## Which share of Ge replaced by C gives SiGe (zinc blende) the wanted mean nearest-neighbour distance

The task is to find the share of Ge replaced by C that gives SiGe (zinc blende) a mean nearest-neighbour distance of 2.00 Å within 0.03 Å. Each run is a PBE calculation in GPAW 26.7.0. Runs are restricted to the following settings: 0, 25, 50, 75 and 100 %.

The first run is at 50 % and gives 2.08 Å.

Too high, and one result says nothing about the direction. The next run, at 25 %, gives 2.17 Å.

Drawing a straight line through the last two results gives roughly 72 %. The next run is at 75 %, the nearest available setting, and gives 2.01 Å.

That result is within the tolerance of the target, which ends the search.

The runs from the description above, listed in the order they were done:

```
share replaced (%)  mean nearest-neighbour distance (Å)
50                                                 2.08
25                                                 2.17
75                                                 2.01
```